### Locating the pressure at which AlNi (CsCl type) attains a required linear thermal expansion coefficient at 300 K

This section describes a search for the pressure at which the calculated linear thermal expansion coefficient at 300 K of AlNi (CsCl type) equals 10.5 ×10⁻⁶/K within 0.2 ×10⁻⁶/K. All runs used PBEsol as implemented in VASP. Runs are available at 0, 2.5, 5 and 7.5 GPa and at no other settings.

The first run, at 7.5 GPa, gives 9.6 ×10⁻⁶/K. Since the first run was made at an extreme setting and the value obtained was too low, the remaining settings all lie on one side. Of these, 2.5 GPa is the next, and it gives 11.0 ×10⁻⁶/K. A straight line through the last two runs reaches the target at about 4.3 GPa. The nearest available setting is 5 GPa, which gives 10.2 ×10⁻⁶/K. Between the neighbouring settings 2.5 GPa and 5 GPa the result passes through the target of 10.5 ×10⁻⁶/K, but neither setting itself comes within the tolerance. The best available result is therefore that for 5 GPa, 10.2 ×10⁻⁶/K. On a linear interpolation, the target corresponds to about 4.1 GPa.